### Data for crystals that contain titanium: locating a given minimum direct gap

Among 9 crystals that contain titanium, one with a minimum direct gap of 3.4 eV is wanted, to within 0.1 eV. The minimum direct gap is obtained for each candidate in turn with PBE+D2, using Quantum ESPRESSO 7.5. Before these calculations, the crystal structures were relaxed with PBE.

The table below gives the known mean atomic mass of each candidate.

| candidate | structure | mean atomic mass (u) |
|---|---|---|
| Rb3TiF7 | P4/mbm | 39.8 |
| TiSi2O6 | C222 | 22.2 |
| Sr2ZrTiO6 | P4/mmm | 41.0 |
| Ca2ZrTiO6 | P4/mmm | 31.5 |
| ZrTiO4 | I-4m2 | 33.8 |
| TiSiO4 | P2 | 23.3 |
| TiO2 | P6_222 | 26.6 |
| ZrTiO4 | P2_12_12 | 33.8 |
| ZrTiO4 | P-4m2 | 33.8 |

Earlier results for crystals that contain titanium show that those with a higher mean atomic mass mostly have a smaller minimum direct gap. This trend, which holds for crystals that contain titanium, guides the choice of candidates.

For TiSi2O6, the first candidate, the minimum direct gap comes out at 4.2 eV.

The result is above the target, which points to a crystal with a higher mean atomic mass. TiO2, whose mean atomic mass is 26.6 u, gives 3.4 eV.

The crystal sought has therefore been found, after two runs.